Which crystal has a mean nearest-neighbour distance of 3.29 Å, within 0.05 Å? There are 11 crystals that contain sodium to choose from. We calculate the mean nearest-neighbour distance for one at a time, with SevenNet-l3i5 in SevenNet.

The mean atomic mass is known in advance for each crystal. Here are the values.

| candidate | mean atomic mass (u) |
|---|---|
| Na3Sb (Fm-3m) | 47.68 |
| Na2TiWO6 (R3) | 37.37 |
| NaHS (Pbcm) | 18.69 |
| NaTl (Fd-3m) | 113.69 |
| NaLi2CuO2 (I4mm) | 22.07 |
| NaH (rock salt) | 12.00 |
| NaLaSn2O6 (I-42m) | 49.53 |
| NaCu2 (P6/mmm) | 50.03 |
| NaCrO2 (R-3m) | 26.75 |
| Na4LiF5 (R-3m) | 19.39 |
| Na5In3O4 (Pmm2) | 43.62 |

Earlier results for crystals that contain sodium show that those with a higher mean atomic mass mostly have a larger mean nearest-neighbour distance. We use this to choose the next candidate. We start with NaCrO2. The result is 2.14 Å. Too low. We move to a higher mean atomic mass and choose NaCu2 (50.03 u). This gives 2.63 Å. The value is below the target. The next candidate should have a higher mean atomic mass. We take NaTl, whose mean atomic mass is 113.69 u. The result is 3.33 Å. The search ends here, since this crystal is the one we looked for.